## Which biaxial strain in the (0001) plane gives the wanted volume per atom for Zr2Hf3N5 (R-3m)

Target: a volume per atom of 11.719 Å³ for Zr2Hf3N5 (R-3m), within 0.009 Å³. The setting to vary is the biaxial strain in the (0001) plane. All runs use MACE-MPA-0 in MACE 0.3.16. Only -1.5, -1, -0.5 and 0 % can be used. Other settings are not available for runs.

First run: at 0 %, the value is 11.895 Å³. So far the result is too high. Since stretching a crystal usually gives it more volume, the search moves to -1 %. That run gives 11.775 Å³. The last two runs suggest, on a straight line, a setting of about -1.47 %. The nearest available one is -1.5 %. At -1.5 %, the value is 11.716 Å³. This is within the tolerance. The search ends.